### Screening of films with (11-20) faces for a specified ionisation energy

Among 13 films with (11-20) faces, the crystal with an ionisation energy of 7.6 eV, within 0.1 eV, was searched for by calculating candidates individually with r2SCAN in VASP. Values of band gap for each candidate, taken from earlier calculations, are listed below.

| candidate | crystal structure | film | band gap (eV) |
|---|---|---|---|
| GaIn4As5(11-20) | R3m | 4.2 Å | 1.861 |
| LiSbO3(11-20) | R-3 | 7.8 Å | 2.659 |
| SiGe3(11-20) | R3m | 6.0 Å, H-capped | 1.734 |
| InAlN2(11-20) | P3m1 | 6.6 Å | 1.223 |
| MgCdSe2(11-20) | R-3m | 7.9 Å | 0.999 |
| InBSb2(11-20) | P3m1 | 4.0 Å | 0.903 |
| GeSn4Te4Se(11-20) | R3m | 4.3 Å | 1.116 |
| Cd5Te4S(11-20) | R3m | 9.0 Å | 1.803 |
| Si6GeC(11-20) | R3m | 3.7 Å | 0.672 |
| KCrS2(11-20) | R-3m | 7.2 Å | 0.551 |
| CsCd4P3(11-20) | R-3m | 10.9 Å | 0.490 |
| Ga2AsN(11-20) | R3m | 5.4 Å | 0.612 |
| AlGaSbAs(11-20) | R3m | 6.3 Å | 0.358 |

Among films with (11-20) faces, earlier results show that a larger band gap generally goes with a higher ionisation energy. This trend guided the choice of candidates.

The initial candidate was CsCd4P3(11-20), whose ionisation energy came out at 4.1 eV.

To raise the value, a candidate with a larger band gap was selected. LiSbO3(11-20), with 2.659 eV, gave 7.6 eV.

As the value lies within the tolerance, this is the crystal sought, found after two runs.